This search goes through 15 crystals of space group P-6 to find one whose density is 11.712 g/cm³, within 0.300 g/cm³. Candidates are run one at a time with PBEsol in VASP. We already have the mean atomic mass for all candidates, as listed here.

| candidate | mean atomic mass (u) |
|---|---|
| TaNbN2 | 75 |
| Ta2VP3 | 84 |
| YScH6O6 | 17 |
| Ta2Co12P7 | 61 |
| HfMoN2 | 76 |
| TaWCN | 98 |
| InPd6BBi | 108 |
| LaYBr6 | 88 |
| Y3Al3NiPd2 | 69 |
| V3Ga3N8 | 34 |
| TaMoN2 | 76 |
| V3Al3P8 | 34 |
| Ca3Hg3AsP2 | 95 |
| TaV4WC6 | 53 |
| HfSn5O6 | 72 |

The search is guided by a trend seen in earlier results for crystals of space group P-6. Those with a higher mean atomic mass mostly also have a higher density. We start with HfSn5O6, which gives 7.577 g/cm³. The result is below the target. We move to a crystal with a higher mean atomic mass, InPd6BBi at 108 u, and obtain 11.627 g/cm³. Its result is within the tolerance, so the search stops here with this crystal as the answer.